Exercise: at which pressure does the change in volume per atom of BaLiF3 (cubic perovskite) reach -5.724 %, within 0.400 %? We answer this with PBEsol calculations in CP2K. Consider only 2, 4, 6 and 8 GPa, since runs at any other setting are not possible here.

Start with 4 GPa. The result is -4.583 %. Too high. To learn which way to move, a second run follows at 2 GPa, giving -2.430 %. Since the step increased the distance to the target, the next setting is 6 GPa, on the opposite side. It yields -6.476 %. The settings 4 GPa and 6 GPa are neighbours, and the target -5.724 % lies between their results, but neither result is within the tolerance. The closer of the two is 6 GPa, with -6.476 %. Linear interpolation between the two results reaches the target at about 5.2 GPa.

For reference, every run is collected in the following table, in order of execution.

```
pressure (GPa)  change in volume (%)
4                             -4.583
2                             -2.430
6                             -6.476
```